Searching among crystals of space group P6_3/mmc for a given maximum zone-centre phonon frequency without LO shift

Among 10 crystals of space group P6_3/mmc, one with a maximum zone-centre phonon frequency without LO shift of 965.92 cm⁻¹, within 30.00 cm⁻¹, is sought. Candidates are calculated one at a time with rVV10 in the unnamed code.

The table lists the bulk modulus of each candidate from earlier calculations.

```
candidate  bulk modulus (GPa)
VTe2                       35
WTe2                       41
WSe2                       51
MoS2                       58
WO2                       112
BP                         69
MoTe2                      40
MoSe2                      50
WS2                        60
B3PN2                      97
```

Among crystals of space group P6_3/mmc, a higher bulk modulus mostly goes with a higher maximum zone-centre phonon frequency without LO shift, according to earlier results. The search uses this.

The search starts with B3PN2: 1518.80 cm⁻¹.

This is above the target. A candidate with a lower bulk modulus should help, and WS2 has one, at 60 GPa. Its result is 418.19 cm⁻¹.

Linear estimate from the last two results: a bulk modulus of about 78 GPa. Next is BP, nearest at 69 GPa, giving 953.14 cm⁻¹.

BP gives 953.14 cm⁻¹, which meets the target.